**Control of electron affinity in HfSiO4 (I4_1/amd) by thickness of a film with (110) faces**

The task is to determine the thickness of a film with (110) faces at which the electron affinity of HfSiO4 (I4_1/amd) reaches 3.59 eV, within 0.02 eV. This is addressed by calculations with PBEsol in the unnamed code. Only the following settings can be evaluated: 4.7, 7, 9.3 and 11.6 Å.

The search begins at 11.6 Å, which gives 3.35 eV.

The opening run was placed at the end of the range and returned a value below the target. This leaves candidate settings on one side only. The run at 9.3 Å follows and yields 3.43 eV.

The direction was correct but the step too short. Continuing to 7 Å gives 3.59 eV.

The result is close enough to the target, and the search stops after three runs.